The band gap of ZnBeTeSe (R3m) as a function of strain along [0001] under uniaxial stress

The aim was to find the strain along [0001] under uniaxial stress at which ZnBeTeSe (R3m) has a band gap of 1.36 eV, to within 0.01 eV, using PBEsol calculations in Quantum ESPRESSO 7.5. Calculations are available only at 0, +1, +2 and +3 %, so the answer is limited to these settings.

We started at 0 %, which gives 1.42 eV. With the first run at an extreme setting giving too high a value, there was only one way to go, and +1 % was run next, giving 1.40 eV. From a straight line through the two latest points, the target should lie at about +3.0 %. The closest setting, +3 %, gives 1.32 eV. The last two runs, joined by a straight line, suggest roughly +2.0 %, and the nearest setting we could use, +2 %, yields 1.36 eV. This is within the tolerance, which ends the search after four runs.